The question is at which pressure the lattice parameter b of Si5Ge3Sn4 (Cm) reaches 4.090 Å, within 0.006 Å. I answered it with PBE calculations in CP2K. The set of possible settings is fixed: 0, 2, 4, 6 and 8 GPa.

I started at 0 GPa, which gives 4.196 Å.

So far the value is too high. The next setting follows from the fact that pressure usually shortens the lattice parameters, which points to 2 GPa. Its result is 4.153 Å.

From the last two runs, a linear estimate lands at about 4.9 GPa. At 4 GPa, the closest setting available, the result is 4.118 Å.

A straight line through the last two runs reaches the target at about 5.6 GPa. The nearest available setting is 6 GPa, which gives 4.089 Å.

The value is acceptably close to 4.090 Å, so no further runs are needed.